Finding the biaxial strain in the (001) plane at which In2SiGeO7 (Cm) reaches a target minimum direct gap

At which biaxial strain in the (001) plane does the minimum direct gap of In2SiGeO7 (Cm) reach 2.499 eV, within 0.010 eV? Calculations with PBEsol in Quantum ESPRESSO 7.5 answer this. Runs can only be done at -2.25, -1.5, -0.75 and 0 %. Nothing in between is available.

Starting at −2.25 %, the calculation returns 2.741 eV.

With the first run at an extreme setting giving too high a value, there was only one way to go, and −1.5 % was run next, giving 2.660 eV.

A straight line through the two latest runs crosses the target at about −0.01 %. The run at 0 %, nearest to this, gives 2.494 eV.

The search ends at 0 %, where the value of 2.494 eV meets the target of 2.499 eV.